The aim is to find the biaxial strain in the (001) plane at which SrF2 (fluorite) has a mean nearest-neighbour distance of 2.4665 Å (tolerance 0.0020 Å). Calculations were run with LDA in ABINIT. The available settings are limited to -1.5, 0, +1.5 and +3 %.

Starting at 0 %, the value obtained is 2.4504 Å. It is known that stretching a crystal usually moves its atoms apart. As the value at this point was too low, +3 % was chosen next and returned 2.4811 Å. A straight line through the last two runs reaches the target at about +1.6 %. The nearest available setting is +1.5 %, which gives 2.4653 Å. That lies close enough to 2.4665 Å, and the search stops after three runs.

All of the runs described above are given in the following table, in the order in which they were made.

| strain (%) | mean nearest-neighbour distance (Å) |
|---|---|
| 0 | 2.4504 |
| 3 | 2.4811 |
| 1.5 | 2.4653 |